At which biaxial strain in the (0001) plane does the effective electron mass of ZrHf2Se2S4 (P3m1) reach 0.51 mₑ, within 0.01 mₑ? This is determined by calculations with PBE+D3(BJ) in GPAW. No settings other than -0.5, 0, +0.5 and +1 % were considered in the calculations.

The value obtained in the first run, at +1 %, is 0.57 mₑ.

The extreme setting used first gave too high a value. Consequently, only the settings on one side were left to be tried, and the run with 0 % followed, yielding 0.51 mₑ. This value lies within the tolerance, so the search was concluded after two runs.